**A survey of crystals that contain sodium for a prescribed bulk modulus**

To find a crystal with a bulk modulus of 170.1 GPa, within 5.0 GPa, among 9 crystals that contain sodium, the candidates are calculated successively with SevenNet-l3i5 in SevenNet 0.13.0. For each candidate, the formation energy has been determined in earlier calculations. These values are collected below.

| candidate | structure | formation energy (eV/atom) |
|---|---|---|
| NaYSn2O6 | P4/mmm | −1.983 |
| Na6ZnAlSn | Cm | −0.048 |
| NaMn2InSe4 | I-42m | −0.609 |
| NaMgF3 | cubic perovskite | −3.235 |
| NaLaHf2O6 | P4/mmm | −3.257 |
| NaSb3H2O9 | P-1 | −1.239 |
| NaLiAl2S4 | P3m1 | −1.064 |
| NaMn2InS4 | I-42m | −0.718 |
| NaLaIrO4 | I4mm | −1.831 |

Earlier results for crystals that contain sodium show that those with a higher formation energy mostly have a lower bulk modulus, and this guides the choice of candidates.

The search begins with NaMn2InSe4, whose bulk modulus is calculated to be 36.7 GPa.

To raise the result, the search moves to a lower formation energy, selecting NaMgF3 (−3.235 eV/atom). The value obtained is 67.0 GPa.

Since the value falls short of the target, the next candidate should have a lower formation energy. The choice falls on NaLaHf2O6 (−3.257 eV/atom), which gives 170.1 GPa.

This crystal is therefore the one sought, and the search ends.